### Selecting from crystals of space group Cmcm by mean nearest-neighbour distance

The task: find one of 13 crystals of space group Cmcm whose mean nearest-neighbour distance is 1.886 Å, within 0.050 Å. We calculate candidates one by one with PET-MAD-S 1.6 in UPET.

We already know the mean atomic mass for each candidate:

| candidate | mean atomic mass (u) |
|---|---|
| RbPbI3 | 134.67 |
| KTaO3 | 53.61 |
| Hf3AlC | 114.89 |
| GaWB | 88.12 |
| AlCl3 | 33.33 |
| NaAlF4 | 20.99 |
| CuSe | 71.26 |
| HfNi | 118.59 |
| BaPb | 172.26 |
| GaIn2N3 | 56.90 |
| SrNiS2O | 45.29 |
| ScSi | 36.52 |
| K4Sb3 | 74.52 |

The choice follows a trend from earlier results for crystals of space group Cmcm: a higher mean atomic mass mostly comes with a larger mean nearest-neighbour distance.

The search begins with SrNiS2O, at a mean nearest-neighbour distance of 2.221 Å. This is too high. So we pick a crystal with a lower mean atomic mass: NaAlF4, with 20.99 u. It gives 1.879 Å. This is the crystal we are looking for, so the search ends.